## Crystals that contain sulfur: selection by minimum direct gap

Calculations with WC in SIESTA, made for one candidate at a time, are used to identify which of 12 crystals that contain sulfur has a minimum direct gap of 2.677 eV, within 0.100 eV. The crystal structures were relaxed beforehand with PBEsol.

Each candidate's mean atomic mass, known beforehand, is given in the following table.

<table>
<tr><th>candidate</th><th>mean atomic mass (u)</th></tr>
<tr><td>Cd2Sn2SeS3 (Cm)</td><td>80</td></tr>
<tr><td>Sn2Se3S (C2)</td><td>84</td></tr>
<tr><td>Na2SO4 (Fddd)</td><td>20</td></tr>
<tr><td>RuS2 (Pa-3)</td><td>55</td></tr>
<tr><td>ZnCd3Se3S (Cm)</td><td>84</td></tr>
<tr><td>ZrHgS3 (R-3c)</td><td>78</td></tr>
<tr><td>Mg2Zn3S5 (R3m)</td><td>41</td></tr>
<tr><td>Si2CSO (Cc)</td><td>23</td></tr>
<tr><td>ZnCd2SeS2 (Imm2)</td><td>72</td></tr>
<tr><td>Mg4Pb4SeS7 (Cm)</td><td>77</td></tr>
<tr><td>La2SO2 (P-3m1)</td><td>68</td></tr>
<tr><td>PbS (rock salt)</td><td>120</td></tr>
</table>

Previous results show a trend within crystals that contain sulfur: a higher mean atomic mass mostly goes with a smaller minimum direct gap. The search uses this to choose.

First in line is ZnCd3Se3S. Its calculated minimum direct gap is 0.757 eV.

Since the result falls short of the target, the next candidate is Mg2Zn3S5, with a lower mean atomic mass of 41 u. Its result is 2.519 eV.

A lower mean atomic mass is needed after this low result, and Si2CSO, at 23 u, is calculated next, giving 2.666 eV.

This crystal is therefore the one sought, and the search ends.